Tuning the volume per atom of La2InAgSb4 (P-4m2) by pressure

We want the pressure at which La2InAgSb4 (P-4m2) has a volume per atom of 25.354 Å³, with a tolerance of 0.100 Å³. Each run is a PET-MAD-S 1.6 calculation in UPET. The available settings are 0, 1.5, 3 and 6 GPa. Values between them cannot be run.

At 0 GPa, the first run gives 28.110 Å³.

The next run uses 3 GPa and gives 26.579 Å³. This choice follows from two facts: the value so far is too high, and pressure lowers the volume per atom.

A straight line through the last two runs reaches the target at about 5.4 GPa. The nearest available setting is 6 GPa, and it gives 25.308 Å³.

This lies within the tolerance around the target, and the search is complete after three runs.